Reaching a target density in ZrTiVN3 (P3m1) by varying the biaxial strain in the (0001) plane

To find the biaxial strain in the (0001) plane at which ZrTiVN3 (P3m1) has a density of 6.367 g/cm³, within 0.008 g/cm³, a series of r2SCAN calculations was run in VASP 6.6.1. Runs can be performed at 0, +0.8, +1.6 and +2.4 %, and at no settings in between.

A first calculation at +2.4 % returns 6.205 g/cm³. At this point the result is too low. It is known that stretching a crystal usually lowers its density. This points the search toward +1.6 %, where the value is 6.258 g/cm³.

According to a straight line through the previous two runs, the target lies at about −0.05 %. At 0 %, the setting closest to this, the calculation gives 6.372 g/cm³. This meets the target of 6.367 g/cm³: at 0 %, the value is 6.372 g/cm³, reached after three runs.